Which of 11 crystals of two elements has a density of 4.0 g/cm³, within 0.2 g/cm³? Calculations in the unnamed code with PBEsol+D4 answer this, one candidate after another.

We know the mean atomic mass of each candidate in advance. The table shows these values.

| candidate | mean atomic mass (u) |
|---|---|
| LaSe (CsCl type) | 108.9 |
| MgB2 (P6/mmm) | 15.3 |
| PbF2 (fluorite) | 81.7 |
| ScAs (rock salt) | 59.9 |
| SiC (wurtzite) | 20.0 |
| TiAl (CsCl type) | 37.4 |
| KBr (rock salt) | 59.5 |
| InTe (rock salt) | 121.2 |
| In3Se (Cu3Au type) | 105.9 |
| GaN (wurtzite) | 41.9 |
| MoP (WC type) | 63.5 |

Among crystals of two elements, a higher mean atomic mass mostly goes with a higher density. Earlier results show this. We use it to choose the next candidate.

We start with MgB2. The calculation gives 2.7 g/cm³. The value is too low. We therefore choose a crystal with a higher mean atomic mass. That crystal is TiAl, with 37.4 u. It gives 4.0 g/cm³. This crystal meets the target within the tolerance. No further candidates are needed.